The task: find, among 11 crystals that contain lithium, a crystal whose effective hole mass equals 0.552 mₑ to within 0.100 mₑ. PBEsol calculations in VASP 6.6.1 handle one candidate at a time. For each candidate, the table gives the minimum direct gap known from earlier calculations.

```
candidate,minimum direct gap (eV)
LiPF4 (P-43m),3.4
Li9BiSb2 (Immm),0.7
BaLiSb (P-6m2),0.6
LiInO2 (I4_1/amd),2.6
Sr2Li2TeC (Pmn2_1),0.6
LiCu3O2 (R-3m),1.3
Li2LuBiS4 (C2/m),2.4
Li2GeN2 (I4/mmm),2.2
Li2CuCl3 (P-3m1),2.5
LiAlF4 (Cmmm),7.5
CaLi2SiO4 (P3_121),5.0
```

Among crystals that contain lithium, a larger minimum direct gap mostly goes with a larger effective hole mass, according to earlier results. This guides our choice of candidates. The first candidate is Li2CuCl3, and its effective hole mass comes out as 2.484 mₑ. We need a smaller minimum direct gap and take BaLiSb, with 0.6 eV. It returns 0.146 mₑ. Fitting a straight line to the last two results places the target at a minimum direct gap of about 0.9 eV. Li9BiSb2, at 0.7 eV, is the closest of those left, and its result is 0.252 mₑ. Too low, so we turn to a larger minimum direct gap and pick Li2GeN2 (2.2 eV). The result is 1.107 mₑ. A linear estimate from the last two results suggests a minimum direct gap of roughly 1.2 eV. The closest remaining candidate is LiCu3O2 (1.3 eV), which yields 0.482 mₑ. That matches the target 0.552 mₑ within the tolerance, and the search stops at this crystal after five runs.